# Finding the biaxial strain in the (001) plane that gives Al2In3As5 (Cm) a target volume per atom

Target: a volume per atom of 25.70 Å³ for Al2In3As5 (Cm), within 0.04 Å³. The biaxial strain in the (001) plane is varied. Runs use PBEsol in VASP 6.6.1. Runs are available only at -1.5, -0.75, 0, +0.75 and +1.5 %.

At 0 %, the first run gives 25.92 Å³. The value so far is too high. Since stretching a crystal usually gives it more volume, the next setting is -0.75 %. It gives 25.71 Å³. This is within the tolerance. The search ends.